## Exercise: screening crystals that contain sodium for a target band gap

The task is to find, among 12 crystals that contain sodium, a crystal with a band gap of 2.991 eV, within 0.200 eV. The band gap is computed for one candidate after another, using PBEsol in VASP 6.6.1.

We already have the mean atomic mass for each crystal. It is shown in the table.

```
candidate,mean atomic mass (u)
NaLi2AgCl4 (R3m),36
NaYSi2O6 (P4/mmm),26
NaAlGa (P4/nmm),40
Na2Nb3S6 (R32),47
Na2LiTlF6 (Fm-3m),37
KNa3Mg4Sb4 (I4mm),58
Na2LiRh3O6 (C2/m),38
Na2ZnPbO4 (C222_1),48
Na2SnPCO7 (P2_1/m),27
Na4SeS (Pmmn),34
RbNaO (P4/nmm),41
KNa2AlF6 (Fm-3m),23
```

For crystals that contain sodium, earlier results link the mean atomic mass to the band gap. A higher mean atomic mass mostly comes with a smaller band gap. The search follows this trend. First we take Na2ZnPbO4. Its band gap is 0.820 eV. The last result lies below the target. We pick NaLi2AgCl4, since its mean atomic mass of 36 u is lower. Its result is 3.027 eV. The value matches the target within the tolerance. This crystal is the one sought, found after two runs.